### Target volume per atom of MoS2 (P6_3/mmc): scan over biaxial strain in the (0001) plane

Calculations with PBE+D3(BJ) in VASP 6.6.1 were run for MoS2 (P6_3/mmc) to find the biaxial strain in the (0001) plane giving a volume per atom of 17.823 Å³, within 0.040 Å³. The available settings were -1, 0, +1 and +2 %, and no runs were made at other values.

We started at +1 %, which gave 17.554 Å³. The next setting followed from physics: stretching a crystal usually gives it more volume. As the value was too low, we ran +2 %, which gave 17.845 Å³. This met the requirement, and no further runs were made.